# Screening films that contain oxygen for a target ionisation energy

Which of 15 films that contain oxygen has an ionisation energy of 5.77 eV, give or take 0.10 eV? To answer this, we calculate the ionisation energy of one candidate after another, using PBE in GPAW. For every candidate the mean nearest-neighbour distance is known from earlier calculations, and the table below summarises these values.

| candidate | crystal structure | film | mean nearest-neighbour distance (Å) |
|---|---|---|---|
| Ag2O3(010) | Fdd2 | 6.5 Å | 1.979 |
| MgSiO3(11-20) | R3c | 9.8 Å | 1.752 |
| ZnGeO3(11-20) | R-3 | 10.1 Å | 1.893 |
| ZnP2O6(001) | C2/c | 4.7 Å | 1.576 |
| Mg2ZnO3(001) | Immm | 18.1 Å | 2.089 |
| HfSiO4(010) | Cmmm | 6.6 Å | 1.847 |
| ZrHfSO3(010) | – | 10 Å, S at the surface | 2.182 |
| BaSrO2(110) | P4/mmm | 10.9 Å | 2.562 |
| SiGeN2O(100) | P2_1 | 14.5 Å | 1.705 |
| Ge2N2O(010) | Cmc2_1 | 11.7 Å | 1.804 |
| InBiO3(100) | Pnma | 9.1 Å | 2.155 |
| Ge5S4O6(0001) | – | 10 Å, S at the surface | 1.892 |
| HfO2(100) | P4_2/nmc | 12.6 Å | 2.067 |
| Si2Sn3O10(001) | – | 8 Å, Si at the surface | 1.832 |
| Sc2O3(10-11) | R-3c | 8.9 Å | 2.000 |

Since earlier results for films that contain oxygen show that those with a larger mean nearest-neighbour distance mostly have a lower ionisation energy, we let the mean nearest-neighbour distance guide our choice. As a first candidate we take Mg2ZnO3(001), which gives 4.40 eV. The result lies below the target. Following the rule of thumb, we pick a crystal whose mean nearest-neighbour distance is smaller, namely HfSiO4(010) (1.847 Å), and obtain 7.25 eV. A straight line through the last two results puts the target at a mean nearest-neighbour distance of about 1.973 Å. Of the candidates left, Ag2O3(010) is closest, at 1.979 Å. It gives 6.62 eV. The result lies above the target. Following the rule of thumb, we pick a crystal whose mean nearest-neighbour distance is larger, namely HfO2(100) (2.067 Å), and obtain 5.47 eV. A straight line through the last two results puts the target at a mean nearest-neighbour distance of about 2.044 Å. Nearest remaining: Sc2O3(10-11) (2.000 Å), which gives 5.72 eV. The search among the crystals is complete, since this one meets the target of 5.77 eV.